This section describes a search among 8 crystals that contain arsenic for an effective electron mass of 0.4 mₑ (tolerance 0.1 mₑ). Candidates were calculated sequentially with SCAN+rVV10 in VASP. For reference, the values of band gap obtained in earlier calculations are summarised below for all candidates.

| candidate | structure | band gap (eV) |
|---|---|---|
| Mg2GeSnAs2P2 | C2 | 1.4 |
| Ga4SbAs2P | P-42m | 0.4 |
| Al3AsP2 | P-4m2 | 1.6 |
| Al4SbAs2P | P-42m | 0.9 |
| In3AsP2 | P-4m2 | 0.6 |
| Al3CuAs2Te2 | P-4m2 | 1.0 |
| Mg2GeSnAs4 | I-4 | 1.0 |
| In3AsP2 | I-4m2 | 0.6 |

Previous results for crystals that contain arsenic show a general tendency for the effective electron mass to be larger when the band gap is larger, and candidates were chosen with this in mind. The calculation for Mg2GeSnAs2P2, the first candidate, gives 0.1 mₑ. Since the result is too low, a candidate with a larger band gap was selected, namely Al3AsP2 (1.6 eV), which gives 0.3 mₑ. With a value of 0.3 mₑ, Al3AsP2 meets the target of 0.4 mₑ after two runs.